## Pressure required for a given density of Ti2Mo2CN (I-4m2)

Target: a density of 6.957 g/cm³ for Ti2Mo2CN (I-4m2), within 0.020 g/cm³. Variable: pressure. Method: r2SCAN in VASP. For this search, runs are limited to 0, 3, 6 and 12 GPa.

At 6 GPa, the first calculation yields 7.066 g/cm³. The current value is too high. Since pressure raises the density, the next run moves to 3 GPa, which gives 6.956 g/cm³. This meets the target of 6.957 g/cm³ within the tolerance, and the search is complete after two runs.